MACE-MPA-0 calculations with MACE 0.3.16 locate the strain along [001] under uniaxial stress giving LuF3 (ReO3 type) a mean nearest-neighbour distance of 2.126 Å (tolerance 0.001 Å). The accessible settings are restricted to -1.2, 0, +1.2 and +2.4 %.

The first run, at 0 %, gives 2.124 Å.

Because stretching a crystal usually moves its atoms apart, a value that is too low points to +1.2 %. It gives 2.129 Å.

The neighbouring settings 0 % and +1.2 % bracket the target of 2.126 Å, but neither result is within tolerance. The closest is 0 %, with 2.124 Å. Linear interpolation between the two reaches the target at about +0.5 %.